I wanted one of 13 crystals of space group C2/m that contain oxygen with a density of 3.73 g/cm³, within 0.20 g/cm³. The candidates were calculated one by one with r2SCAN in VASP.

Here are the candidates with their known mean atomic mass:

<table>
<tr><th>candidate</th><th>mean atomic mass (u)</th></tr>
<tr><td>NaLi3C2O6</td><td>13.7</td></tr>
<tr><td>LiInO</td><td>45.9</td></tr>
<tr><td>Hf2N2O</td><td>80.2</td></tr>
<tr><td>Y2Hf2O7</td><td>58.8</td></tr>
<tr><td>ZrHf2TiO8</td><td>52.0</td></tr>
<tr><td>HfTiO4</td><td>48.4</td></tr>
<tr><td>NaAuO2</td><td>63.0</td></tr>
<tr><td>TiO2</td><td>26.6</td></tr>
<tr><td>Sc2O3</td><td>27.6</td></tr>
<tr><td>MgV2O6</td><td>24.7</td></tr>
<tr><td>Na2CO3</td><td>17.7</td></tr>
<tr><td>CuH4Cl2O2</td><td>18.9</td></tr>
<tr><td>Sb4PIO4</td><td>70.9</td></tr>
</table>

The earlier results for crystals of space group C2/m that contain oxygen point to a trend: a higher mean atomic mass mostly goes along with a higher density. That's what guides the choice here. ZrHf2TiO8 comes first, at 7.19 g/cm³. That's too high, so next is a crystal with a lower mean atomic mass: MgV2O6, at 24.7 u. It gives 3.16 g/cm³. A straight line through the last two results puts the target at a mean atomic mass of about 28.6 u. Of the candidates left, Sc2O3 is closest (27.6 u), and it gives 3.78 g/cm³. It's within the tolerance, so this is the one. Total: three runs.